Using r2SCAN in the unnamed plane-wave code, I search for the pressure at which the mean nearest-neighbour distance of Hf2SiC (Pmmn) equals 2.3405 Å, within 0.0020 Å. The settings at which I am able to carry out runs are 0, 3, 6 and 12 GPa.

The first run, at 3 GPa, gives 2.3348 Å. My result is too low at this point. Since pressure usually brings the atoms closer together, the next setting should be 0 GPa. It gives 2.3457 Å. No setting meets the tolerance. The target of 2.3405 Å lies between the results for 0 GPa and 3 GPa, which are neighbours, but neither is close enough. The closest is 0 GPa, with 2.3457 Å. A straight line between the two results reaches the target at about 1.4 GPa.